This section looks for the pressure at which Mg5PbSe3S3 (Cm) has a minimum direct gap of 2.632 eV. A deviation of 0.010 eV is allowed. The calculations use MS2 in VASP 6.6.1. Runs are possible only at the following settings: 0, 2, 4 and 8 GPa.

A first run is made at 0 GPa. It gives 2.660 eV. A value above the target at the end of the range leaves only one direction open. The run with 2 GPa comes next and gives 2.610 eV. Between 0 GPa and 2 GPa there is no further setting. The target of 2.632 eV lies between their two results. Still, both are outside the tolerance. Of the two, 2 GPa comes closest with 2.610 eV. A linear estimate gives about 1.1 GPa for the target.